Screening crystals that contain sulfur for a chosen density

The question was which of 11 crystals that contain sulfur came to a density of 7.746 g/cm³, within 0.200 g/cm³. Candidates were calculated one after the other with PET-OMat-S in UPET 0.3.1.

Candidates, with their mean atomic mass already known:

```
candidate            structure  mean atomic mass (u)
Rb2Li2SeS               P2_1/m                 49.31
Co3Sn2SeS                  R3m                 75.04
Ga2CS                     P3m1                 45.88
Ga2S3                   I4_1md                 47.13
Pb6Te2SeS3                P2/m                139.46
PrFeS3        cubic perovskite                 58.59
ScAgS2                    P3m1                 54.24
Be2HgTe2S                 P3m1                 84.31
Na5LiS3                   Imm2                 24.23
Ca2Mg2CdCuS6              P31m                 41.42
Sc2GeS4                  I-4m2                 41.54
```

Among crystals that contain sulfur, a higher mean atomic mass had mostly gone with a higher density in earlier results. The search was steered by this.

A first calculation on Na5LiS3 gave a density of 1.800 g/cm³. Since the value was too low, the next candidate needed a higher mean atomic mass. Pb6Te2SeS3, at 139.46 u, was run and gave 7.633 g/cm³. That matched the target of 7.746 g/cm³ within the tolerance, and the search among crystals stopped here.